# The Fermi velocity of TiS2 (R-3m) as the pressure is varied

In this exercise we ask at which pressure the Fermi velocity of TiS2 (R-3m) reaches 3.34 ×10⁵ m/s, within 0.04 ×10⁵ m/s. We answer the question with LDA calculations in FLEUR. The structures entering these calculations come from an earlier relaxation with r2SCAN+D3(BJ). The set of possible settings is fixed: runs can be made at 0, 1, 2, 3 and 4 GPa, but not at any other value.

A first run at 0 GPa gives a value of 2.91 ×10⁵ m/s. Run one took an extreme setting and fell short. Settings on one side are all that is left. Trying 2 GPa gives 3.34 ×10⁵ m/s. Since the value now falls within the tolerance, no further runs are needed, and the search finishes after two runs.